The target is a lattice parameter b of 4.5937 Å for AlCdBiTe (R3m), within 0.0009 Å. We calculate with SevenNet-l3i5 in SevenNet 0.13.0 to locate the share of Al replaced by Ga that gives it. Runs are available at 0, 33.3, 66.7 and 100 % and at no other setting.

The search begins at 100 %, which gives 4.5996 Å. With the first run at an end setting already too high, the search continues in the one direction left open. It tries 66.7 % and obtains 4.5934 Å. That meets the target of 4.5937 Å within the tolerance, and the search stops after two runs. An interpolation between the runs places exactly 4.5937 Å at about 68.3 %.